This section determines, by r2SCAN calculations in the unnamed code, the share of Co replaced by Ni for which the lattice parameter a of Hf3Co2Si3 (Cmcm) is 3.810 Å, within 0.001 Å. The admissible settings for a run are limited to 0, 25, 50, 75 and 100 %.

The search begins at 0 %, where the result is 3.800 Å.

The value from the first run was too low, and that run already used an extreme setting. So the search can only go one way. 25 % comes next and gives 3.806 Å.

A straight line through the last two runs reaches the target at about 42 %. The nearest available setting, 50 %, gives 3.807 Å.

The change was in the right direction but insufficient. Continuing to 75 % gives 3.812 Å.

The search ended without a matching setting. The results for 50 % and 75 %, adjacent among the available settings, bracket the target of 3.810 Å, yet both lie outside the tolerance. The nearest result, 3.812 Å, belongs to 75 %, and a straight line between the two results reaches the target at approximately 65 %.